# The pressure that brings NaInSe2 (R-3m) to a chosen lattice parameter c

Which pressure puts the lattice parameter c of NaInSe2 (R-3m) at 20.369 Å, allowing 0.040 Å either way? Runs with LDA in SIESTA provide the answer. The calculations could be run only at 0, 1, 2 and 4 GPa.

The search begins at 0 GPa, which gives 20.553 Å. A known effect guides the next step: pressure usually shortens the lattice parameters. The value so far is too high. So the search moves to 2 GPa. That run gives 20.172 Å. A linear estimate from the last two runs puts the target near 1.0 GPa. We run at 1 GPa, the nearest setting. The result is 20.352 Å. This meets the target closely enough, and the search ends.